**Finding the biaxial strain in the (100) plane that gives AgCNO (Cmcm) a target minimum direct gap**

Target: a minimum direct gap of 1.88 eV for AgCNO (Cmcm), within 0.02 eV. The biaxial strain in the (100) plane is varied in rVV10 runs with the unnamed code. Settings are limited to -2, -1, 0, +1 and +2 %.

Starting at −2 % gives 2.24 eV. Because the first run already sits at the end of the available range and its result is too high, the search continues on the one remaining side with 0 %, which yields 2.09 eV. A straight line through the last two runs reaches the target at about +2.8 %. The nearest available setting, +2 %, gives 1.87 eV. That is close enough to the target of 1.88 eV, and the search stops after three runs.